**Finding the biaxial strain in the (0001) plane at which CuCl (wurtzite) has the desired mean nearest-neighbour distance**

At what biaxial strain in the (0001) plane does the mean nearest-neighbour distance of CuCl (wurtzite) reach 2.2274 Å, within 0.0030 Å? This is determined by calculations with LDA in SIESTA 5.4.2. Runs may be made at -3, -1.5, 0, +1.5 and +3 %. No other settings are possible.

A first run is made at 0 %. It gives 2.2638 Å.

It is known that stretching a crystal usually moves its atoms apart. With the current value too high, this points to -1.5 % as the next setting, which gives 2.2454 Å.

Drawing a straight line through the last two results places the target at about -3.0 %. The run is made at -3 %, the nearest setting, and gives 2.2279 Å.

This is within the tolerance, and the search ends here.